# Finding the biaxial strain in the (100) plane that gives LuAgS2 (I4_1/amd) the effective hole mass we want

Which biaxial strain in the (100) plane gives LuAgS2 (I4_1/amd) an effective hole mass of 0.437 mₑ, to within 0.005 mₑ? We find out by calculating with PBEsol in the unnamed code. We can only run calculations at -1.6, -0.8, 0, +0.8 and +1.6 %, so those are the settings we have to work with.

We begin with −1.6 %, which gives 0.421 mₑ. Starting at an end of the range, we get a value that is too low. That leaves one direction to search in. −0.8 % comes next and gives 0.435 mₑ. This one lands close enough to 0.437 mₑ, inside the tolerance, and the search ends.